One candidate at a time, the band gap of 11 crystals of space group R-3m is calculated with HSEsol in VASP until one lies within 0.20 eV of 3.08 eV. Structures used here come from an earlier relaxation with PBEsol. The table below lists the mean atomic mass, already known, for each candidate.

```
candidate  mean atomic mass (u)
KScO2                     29.01
ScAgO2                    46.21
InSb                     118.29
Ba2SO                     80.68
Co3GeSnS2                 61.75
Ca2MgP2O8                 22.65
K4ZnP2                    40.53
Li5NCl2                   14.95
KCu6AgO4                  49.35
Zr3TiS8                   48.17
KNaI2                     78.97
```

Among crystals of space group R-3m, a higher mean atomic mass has mostly gone with a smaller band gap in earlier results. The choice of candidates follows this trend.

The search opens with InSb, which gives 0.00 eV.

This is too low, so a crystal with a lower mean atomic mass is next: Ba2SO, with 80.68 u. It gives 2.96 eV.

Thus the crystal being looked for is found after two runs.